Search over pressure for a target lattice parameter b of B2PN (Amm2)

The aim is to find the pressure at which B2PN (Amm2) has a lattice parameter b of 2.8535 Å to within 0.0007 Å. Each run is an rVV10 calculation in the unnamed plane-wave code. The accessible settings are limited to 0, 1, 2 and 3 GPa.

At 2 GPa, the first calculation yields 2.8443 Å. Because pressure usually shortens the lattice parameters, a value that is too low points to 1 GPa as the next setting. That run gives 2.8487 Å.

A straight line through the last two results puts the target near -0.1 GPa. We run the nearest available setting, 0 GPa, and get 2.8535 Å. The tolerance is met, and the search concludes.